Finding the biaxial strain in the (001) plane that gives Sb3S3O2 (I4/mmm) a target mean nearest-neighbour distance

The aim was a mean nearest-neighbour distance of 2.3299 Å for Sb3S3O2 (I4/mmm), to within 0.0020 Å, by adjusting the biaxial strain in the (001) plane. The calculations used rev-vdW-DF2 in VASP 6.6.1. It should be said that the calculations are restricted to -4.5, -3, -1.5 and 0 %.

At 0 %, the calculation gives 2.3536 Å. At this point the result is too high. It is known that stretching a crystal usually moves its atoms apart, so the search moves to -1.5 %. This gives 2.3433 Å. Linearly, the target would be reached at about -3.5 %. The nearest setting available is -3 %, and it yields 2.3329 Å. Going further in the same direction, at -4.5 %, the result was 2.3243 Å. This concludes the search without success. The results for -4.5 % and -3 % lie on either side of the target of 2.3299 Å, and no setting exists between them, but both miss the tolerance. Closest is -3 %, which gives 2.3329 Å. Linear interpolation puts the target at approximately -3.5 %.